## Search for a given effective hole mass among crystals that contain sulfur

The question addressed here is which of 12 crystals that contain sulfur has an effective hole mass of 0.63 mₑ, within 0.05 mₑ. The effective hole mass is calculated for one candidate at a time with PBE+D3(BJ) in VASP.

Earlier calculations provide the minimum direct gap of each candidate, as listed in the following table.

```
candidate    structure  minimum direct gap (eV)
Ga8Te3Se3S2         Pm                     0.53
Al8Te2Se5S          Pm                     0.99
ZrHfSeS3            Pm                     0.77
ScPTe2S2            C2                     0.35
WMo3Se2S6           Cm                     1.36
Bi2Te2S            R3m                     0.60
PbBi6S10          R-3m                     0.56
AgSO3           P2_1/m                     1.48
ZrHfSe2S2         P2/m                     0.58
SiS2              Ibam                     3.00
Sb4S4I3Br           Pm                     1.49
Li2Be2CS          P4mm                     2.14
```

Prior results for crystals that contain sulfur suggest that the effective hole mass is mostly larger where the minimum direct gap is larger, and the search makes use of this relation.

The first calculation concerns SiS2 and yields an effective hole mass of 1.51 mₑ.

The value lies above the target. The next candidate is therefore Li2Be2CS, with a smaller minimum direct gap of 2.14 eV, and its calculation yields 0.78 mₑ.

Because this value is above the target, the next calculation concerns Sb4S4I3Br, whose minimum direct gap is smaller, at 1.49 eV. It returns 1.08 mₑ.

Against the expectation from the rule of thumb, Sb4S4I3Br gives a value further from the target. The minimum direct gap is therefore not the sole factor, and the search proceeds. As the result is too high, ZrHfSeS3 is chosen next, its minimum direct gap of 0.77 eV being smaller. It produces 0.60 mₑ.

The value lies within the tolerance of the target, and the crystal sought has been identified after four runs.